Screening crystals that contain bismuth for a given effective electron mass

I went looking among 10 crystals that contain bismuth for one with an effective electron mass of 0.181 mₑ (tolerance 0.040 mₑ), running Quantum ESPRESSO 7.5 with PBE on one candidate after another.

Earlier calculations give the band gap for each candidate, as follows:

```
candidate      structure  band gap (eV)
ScBBi2O6              R3            3.0
GaBiO4            P3_121            1.0
Na2Pb6BiSbO12        R-3            1.1
TaPb2BiO6            R-3            2.0
AlBiO3               R32            1.3
Y2TaBiO7            Imma            2.2
Ca6BiSbN2          Fm-3m            0.4
RbBiO2              R-3m            0.9
RbBiSe2             R-3m            1.1
RbBiS2              R-3m            1.3
```

From what we already know about crystals that contain bismuth, a larger effective electron mass usually comes with a larger band gap. That guided the next pick. First up was Na2Pb6BiSbO12, at 2.491 mₑ. The result exceeded the target, and a candidate with a smaller band gap was chosen, Ca6BiSbN2 at 0.4 eV. This gave 0.158 mₑ. That makes this the crystal I was after, matching 0.181 mₑ closely enough.